## Finding the right biaxial strain in the (111) plane for a chosen density in Sn (diamond)

For Sn (diamond), the aim is a density of 5.446 g/cm³, within 0.010 g/cm³. The question is what biaxial strain in the (111) plane gets there, and r2SCAN calculations in GPAW answer it. Runs are possible at -1, 0, +1 and +2 %, and at no other settings.

The search opens at 0 %, with a result of 5.605 g/cm³.

It is well established that stretching a crystal usually lowers its density. Given that the current value is too high, +2 % is the natural next choice, and it yields 5.446 g/cm³.

That meets the target within the tolerance, so no further runs are needed.